Goal: a lattice parameter b of 3.4080 Å for Nb2AsP (Cm), within 0.0004 Å, by tuning the share of Nb replaced by Hf. Calculations: PET-MAD-S 1.6 in UPET 0.3.1. The settings open to me are 0, 5.56, 8.33 and 16.67 %, and nothing else.

Run 1 at 8.33 %: 3.4030 Å. Too low. With a single point I cannot tell the direction, so I tried 0 % as well and got 3.3992 Å.

Drawing a straight line through the last two points puts the target near 19.3 %. At 16.67 %, the nearest available, the result is 3.4082 Å. That matches 3.4080 Å within tolerance. Done.